# Minimum direct gap of BaLiF3 (cubic perovskite) versus shear strain between [110] and [001]: search for a target value

The minimum direct gap of BaLiF3 (cubic perovskite) should reach 6.959 eV, within 0.006 eV. The shear strain between [110] and [001] needed for this is found by MS2 calculations in GPAW. The available settings are limited to 0, +1.5, +3 and +4.5 %.

The run at 0 % comes first and gives 6.996 eV.

With the value of the first run too high at the extreme setting, the search can proceed in one direction only. It continues with +3 %, giving 6.924 eV.

A straight line through the two latest results meets the target near +1.5 %, so +1.5 % is run next. It gives 6.961 eV.

The result is within tolerance, which ends the search after three runs.